We want to find the isotropic strain at which Cu (fcc) has a pressure of 10 GPa, give or take 1 GPa. To do so, we run calculations with LDA in the unnamed code. It helps to keep in mind that the calculations cover just -3, -2.5, -2, -1.5, -1, -0.5, +0.5, +1, +1.5, +2, +2.5 and +3 %, and nothing beyond these settings.

At +1.5 %, the starting point, the result is -8 GPa. With the current result too low, physics offers a clear hint: compressing the lattice raises the pressure. Following that hint, the search moves to +0.5 %, which gives -3 GPa. The last two points, joined by a straight line, suggest about -2.10 %. So the next run is at -2 %, the nearest setting, with a result of 13 GPa. A straight line through the last two runs reaches the target at about -1.53 %. The nearest available setting is -1.5 %, which gives 10 GPa. The target of 10 GPa has now been reached closely enough, and the search finishes after four runs.